Among 12 sheets that contain sulfur, we calculate the electron affinity of one candidate at a time with LDA in SIESTA, looking for one within 0.09 eV of 6.05 eV. The table below collects the band gap of each candidate, taken from earlier calculations.

```
candidate          form  band gap (eV)
Ge2SeS     single layer           1.06
HfS3           2 layers           0.79
Sc2Pb2S5   single layer           0.43
W2Se3S         2 layers           1.33
Al2SeS     single layer           2.00
Ga2SeS         2 layers           1.77
TiSn2S6        2 layers           0.30
Hf2TiS6    single layer           0.41
W2TeS3         2 layers           0.74
Cu2WS4         3 layers           1.43
Mo2SeS3        2 layers           1.25
PtSn2S6    single layer           1.36
```

The choice is guided by a pattern seen earlier in sheets that contain sulfur. Those whose band gap is larger mostly have a smaller electron affinity.

First up is Hf2TiS6, and its electron affinity is 5.80 eV. Since the value falls short, we look for a smaller band gap and choose TiSn2S6, with 0.30 eV. Its result is 6.08 eV. That matches the target of 6.05 eV, so this crystal is the one the search was after.